Search over strain along [1-100] under uniaxial stress for the target minimum direct gap of GaSe (R3m)

For GaSe (R3m), we vary the strain along [1-100] under uniaxial stress and calculate the minimum direct gap with rev-vdW-DF2 in VASP until it meets 0.579 eV, within 0.010 eV. We can run calculations only at 0, +0.8, +1.6 and +2.4 %.

The search begins at 0 %, with a result of 0.653 eV. Because the first run already sits at an extreme setting and its value is too high, the search can only move in one direction. The next run takes +1.6 % and yields 0.506 eV. A straight line through the two latest results meets the target near +0.81 %, so the next run uses +0.8 % and returns 0.581 eV. This lies within the tolerance of the target, so the search ends here.